Among 11 crystals that contain hafnium, a crystal is sought whose formation energy is -3.332 eV/atom ± 0.060 eV/atom. Candidates are calculated one by one with PBE in VASP. Earlier calculations give the following values of mean nearest-neighbour distance for the candidates.

```
candidate          mean nearest-neighbour distance (Å)
Zr2HfTiN4 (P4mm)                                2.1956
HfTiNb2N4 (P2/m)                                2.1814
Hf3TiO8 (Amm2)                                  2.0025
HfTaN2 (Pmmn)                                   2.2280
HfMn6Sn6 (P6/mmm)                               2.7395
Zr3Hf2C5 (R-3m)                                 2.3393
ZrHfW2S8 (C2/m)                                 2.4605
HfTa3Si4 (Pm)                                   2.5276
ZrHfW2Mo2 (Imm2)                                2.8400
HfAlN (P31m)                                    2.1203
Hf5SiN8 (I-4)                                   1.9305
```

Among crystals that contain hafnium, a larger mean nearest-neighbour distance has in earlier results mostly gone with a higher formation energy. The choice of candidates follows this rule.

The first run, on HfTiNb2N4, yields -1.389 eV/atom.

Too high. Next: Hf3TiO8, with a smaller mean nearest-neighbour distance (2.0025 Å). Result: -3.344 eV/atom.

This crystal is the one sought, and the search ends after two runs.